The task was to find, by calculation with HSE06+D3 in VASP 6.6.1, the pressure at which Se (R-3) has a minimum optical phonon frequency of 99 cm⁻¹ within 2 cm⁻¹. I should say that runs are possible at 0, 2, 4, 6 and 8 GPa and at nothing in between.

Starting at 0 GPa, the result was 60 cm⁻¹. The first run was at one end of the available settings, and its result came out too low. That leaves only the settings on one side, so the next run used 4 GPa, which gives 93 cm⁻¹. That is an improvement, but not yet enough, so the next setting was 8 GPa, further in the same direction. It gave 104 cm⁻¹. Drawing a straight line through the last two results puts the target at roughly 6.2 GPa. The closest setting I could use was 6 GPa, and it gave 99 cm⁻¹. That meets the target within the tolerance, so there was no need to go further. In all, the search used four runs.